### Finding a chosen maximum atomic orbital moment among point defects in crystals that contain gallium

Which of 12 point defects in crystals that contain gallium has a maximum atomic orbital moment of 0.039 μB, within 0.002 μB? The maximum atomic orbital moment is calculated for one candidate at a time. The calculations use PBEsol+SOC in VASP. The structures came from an earlier relaxation. That relaxation used r2SCAN. The table below shows the maximum atomic spin moment for each candidate. These values come from earlier calculations.

```json
[
  {"candidate": "Sc3Al4GaN8", "crystal structure": "Cm", "defect": "Al vacancy (site 1 of 4), cell of 31 atoms", "max. spin moment of an atom (μB)": 0.274},
  {"candidate": "GaInO3", "crystal structure": "P6_3/mmc", "defect": "Co-doped, cell of 40 atoms", "max. spin moment of an atom (μB)": 1.669},
  {"candidate": "GaSb", "crystal structure": "zinc blende", "defect": "Mn-doped, cell of 32 atoms", "max. spin moment of an atom (μB)": 3.848},
  {"candidate": "Li3AlGa2O6", "crystal structure": "C2/m", "defect": "Ni-doped, cell of 48 atoms", "max. spin moment of an atom (μB)": 0.896},
  {"candidate": "Zn2GaNO2", "crystal structure": "Cmc2_1", "defect": "Cd-doped, cell of 36 atoms", "max. spin moment of an atom (μB)": 0.220},
  {"candidate": "GaP", "crystal structure": "zinc blende", "defect": "6.25% Se", "max. spin moment of an atom (μB)": 0.202},
  {"candidate": "AlGaPN", "crystal structure": "Pmn2_1", "defect": "25% Mn", "max. spin moment of an atom (μB)": 3.347},
  {"candidate": "MnGa2Se4", "crystal structure": "I-4", "defect": "25% Ge", "max. spin moment of an atom (μB)": 4.119},
  {"candidate": "GaCuSe2", "crystal structure": "I-42d", "defect": "Ti-doped, cell of 32 atoms", "max. spin moment of an atom (μB)": 0.753},
  {"candidate": "Ga4CdO7", "crystal structure": "C2/c", "defect": "Hg-doped, cell of 24 atoms", "max. spin moment of an atom (μB)": 0.342},
  {"candidate": "GaN", "crystal structure": "zinc blende", "defect": "12.5% Cr", "max. spin moment of an atom (μB)": 2.654},
  {"candidate": "TaGa2SbO8", "crystal structure": "Cmmm", "defect": "Ga vacancy, cell of 23 atoms", "max. spin moment of an atom (μB)": 0.606}
]
```

Among point defects in crystals that contain gallium, a larger maximum atomic spin moment mostly goes with a larger maximum atomic orbital moment. Earlier results show this. We use it to pick the next candidate. Ti-doped GaCuSe2 is calculated first. The result is 0.024 μB. The value falls short. So the search moves to a larger maximum atomic spin moment. Next is Co-doped GaInO3, with 1.669 μB. It yields 0.011 μB. This step went the wrong way. Co-doped GaInO3 was chosen for its maximum atomic spin moment, but the result moved away. The maximum atomic spin moment alone does not decide. The search continues. Since the value is too low, the next candidate has a larger maximum atomic spin moment. That is Mn-doped GaSb, with 3.848 μB. Its result is 0.041 μB. This crystal meets the target of 0.039 μB. The search is complete.